# Finding the share of Mo replaced by W that gives Mo (bcc) a target entropy at 298 K

At which share of Mo replaced by W does the entropy at 298 K of Mo (bcc) reach 31.7 J/(K·mol of atoms), within 0.2 J/(K·mol of atoms)? We answer this with PBEsol calculations in VASP. The available settings are 0, 25, 50, 75 and 100 %, and no others can be used for a run.

The starting run at 0 % comes out at 28.8 J/(K·mol of atoms).

The first run used a setting at one end of the range, and its value came out too low. That leaves only settings on one side, so the next run uses 25 %, which gives 29.6 J/(K·mol of atoms).

Fitting a straight line through the last two results gives about 91 %. The next run is at 100 %, as close as we can get, and it gives 33.0 J/(K·mol of atoms).

A linear estimate from the last two runs puts the target near 71 %. We run at 75 %, the closest available setting, and get 31.8 J/(K·mol of atoms).

This is close enough to 31.7 J/(K·mol of atoms), so the search is complete after four runs.